To find the share of Co replaced by Mn at which CoSn (P6/mmm) had a net spin moment per atom of 0.806 μB, within 0.060 μB, a series of PBEsol calculations was run in the unnamed plane-wave code. The calculations were restricted to the settings 33.3, 50, 83.3 and 100 %, and no other values were accessible.

The first run, at 100 %, gave 1.067 μB.

At the outermost setting the value was too high. This left the settings on one side only, and of these 50 % was taken next. It gave 0.652 μB.

A linear estimate from the last two runs put the target at about 69 %, so the next run was made at the nearest available setting, 83.3 %. It gave 0.934 μB.

Although the target of 0.806 μB fell between the results for the neighbouring settings 50 % and 83.3 %, both missed it by more than the tolerance. The best of them was 83.3 %, which gave 0.934 μB. A linear estimate put the target at about 68 %.